At which biaxial strain in the (001) plane does the density of CoNiPt6Si8 (Cm) reach 10.654 g/cm³, within 0.020 g/cm³? This is answered with PBE calculations in CP2K. Calculations can be carried out only at the following settings: 0, +1, +2 and +3 %.

The search starts at +2 %, which gives 10.543 g/cm³. It is known that stretching a crystal usually lowers its density. With the current value too low, the search moves to +1 %, and the run returns 10.667 g/cm³. The search is complete, since this value is within the tolerance. An interpolation between the runs places exactly 10.654 g/cm³ at about +1.10 %.